We want to find the biaxial strain in the (001) plane at which Ti2FeS4 (C2/m) has a density of 4.519 g/cm³, within 0.009 g/cm³. The runs are done with LDA, using CP2K 2026.2. It is worth stating the constraint explicitly: the only settings available for runs are 0, +1, +2 and +3 %.

Starting at +3 %, we find 4.463 g/cm³.
The value so far is too low. Since stretching a crystal usually lowers its density, the next setting should lie on the side this indicates, and so we take +2 %, which gives 4.524 g/cm³.
This result is within the tolerance, so the search is finished.
Between the runs, by interpolation, precisely 4.519 g/cm³ corresponds to about +2.08 %.